## Sifting through films that contain silicon for a given ionisation energy

There are 9 films that contain silicon to choose from, and the target is an ionisation energy of 9.13 eV, within 0.06 eV. Each candidate gets its own PBE calculation in CP2K. Before these calculations, the crystal structures had been relaxed with PBEsol.

The table below lists the band gap of each candidate, taken from earlier calculations.

| candidate | crystal structure | film | band gap (eV) |
|---|---|---|---|
| SnGeSiC(11-20) | P3m1 | 3.7 Å | 0.7 |
| Si3Ge(010) | Pmn2_1 | 7.8 Å, H-capped | 1.3 |
| Si3Ge2Sn(010) | Imm2 | 6.0 Å, H-capped | 1.1 |
| Si4GeC(100) | Imm2 | 3.6 Å | 0.3 |
| Mg4SiGe(11-20) | R-3m | 11.2 Å | 0.2 |
| Mg2Si(111) | antifluorite | 14.6 Å | 0.7 |
| Si3GeC2(100) | Imm2 | 9.4 Å | 0.6 |
| SiO2(100) | rutile | 4.2 Å | 4.7 |
| Si2PbC3(11-20) | P3m1 | 9.9 Å | 0.5 |

A useful pattern holds for films that contain silicon in earlier results: a larger band gap mostly comes with a higher ionisation energy.

Starting with Si4GeC(100), the calculation gives 4.38 eV. To bring the value up, a crystal with a larger band gap is chosen: Si3Ge(010), at 1.3 eV. It gives 4.75 eV. Since the value is below the target, SiO2(100) follows, its band gap of 4.7 eV being larger. It returns 9.14 eV. This crystal fits, and the search ends here.